Finding the share of Ni replaced by Cu at which Co3Ni5 (P2/m) reaches a chosen lattice parameter b

In this example we ask at which share of Ni replaced by Cu the lattice parameter b of Co3Ni5 (P2/m) reaches 3.4627 Å, within 0.0030 Å. We answer the question with calculations using PBEsol in the unnamed code. The available settings are limited to 0, 20, 60, 80 and 100 %, and the answer must be sought among these.

At 80 %, the calculated value is 3.5021 Å. We are above the target, and from one result we cannot yet tell the direction. We therefore calculate at 60 % as well, with the result 3.4976 Å.

The change went the right way but fell short. A further step, to 20 %, yields 3.4825 Å. We moved the right way, but not far enough. The next run is therefore at 0 %, further on, and gives 3.4644 Å. This lies within the tolerance, and we stop the search at this point.